The question here is at which biaxial strain in the (110) plane the minimum direct gap of Li2O (antifluorite) reaches 5.114 eV, within 0.020 eV. I answered it with PBEsol calculations in Quantum ESPRESSO 7.5. The set of possible settings is 0, +0.8, +1.6 and +2.4 %, and no others can be run.

The first run, at 0 %, gives 5.357 eV. A value above the target at the end of the range leaves only one direction open. The run with +1.6 % comes next and gives 5.124 eV. This result is within the tolerance of the target. The search ends here.